### The formation energy of crystals that contain chlorine: a targeted screening

The formation energy of 9 crystals that contain chlorine is to be calculated with PBE in SIESTA, one candidate at a time, until one meets -1.966 eV/atom within 0.060 eV/atom.

The table below gives the volume per atom of each candidate, taken from earlier calculations.

| candidate | volume per atom (Å³) |
|---|---|
| Sb4PClO4 (C2/m) | 18.2 |
| K2SnCl6 (P4/mnc) | 28.5 |
| Ca2PdCl2O2 (I4/mmm) | 17.6 |
| Cs2Ba2Br3Cl3 (P-4m2) | 45.2 |
| K2BrCl (P4/mmm) | 30.3 |
| LiScAg2Cl6 (Fm-3m) | 23.7 |
| LiCu2Ag2Cl5 (Cm) | 21.8 |
| Ba4ICl3F4 (I4mm) | 25.1 |
| CaCdPCl (Pmm2) | 23.8 |

Among crystals that contain chlorine, a larger volume per atom has mostly gone with a lower formation energy in earlier results, which helped direct the search.

The first candidate is Cs2Ba2Br3Cl3, whose formation energy comes out as -2.397 eV/atom. To raise the result, we choose a crystal with a smaller volume per atom, K2BrCl at 30.3 Å³, which gives -2.018 eV/atom. The search thus ends with this crystal as the one that was sought.